We sought the share of Hg replaced by Ag at which the density of states near the Fermi level of ScZrHg6 (P-6m2) reaches 0.68 states/eV per atom, within 0.01 states/eV per atom, using PBEsol calculations in the unnamed plane-wave code. Only the settings 0, 16.7, 50, 83.3 and 100 % are accessible in the present set of runs.

Starting from 0 %, we obtain 0.52 states/eV per atom. 50 % was tried next, because the first run, made at the end of the range of settings, gave a value that was too low and left candidates on one side only. It gave 0.61 states/eV per atom.

Linear estimation from the last two results places the target near 89 %, so we ran 83.3 %, which yields 0.68 states/eV per atom. This lies within the tolerance, and the search for 0.68 states/eV per atom ended after three runs.